## Tuning the maximum atomic spin moment of VSn2S6 (P-3m1) by pressure

Sought: the pressure at which VSn2S6 (P-3m1) has a maximum atomic spin moment of 1.202 μB, within 0.002 μB. Calculated with HSEsol in VASP 6.6.1. Before these calculations, each structure was relaxed with rev-vdW-DF2. No settings other than 0, 1, 2 and 3 GPa are available for runs.

At 0 GPa the result is 1.197 μB.

Run one, at the limit of the range, gave too low a value, which leaves the settings on one side. Of these, 1 GPa is next and yields 1.201 μB.

The result is within the tolerance, and the search stops.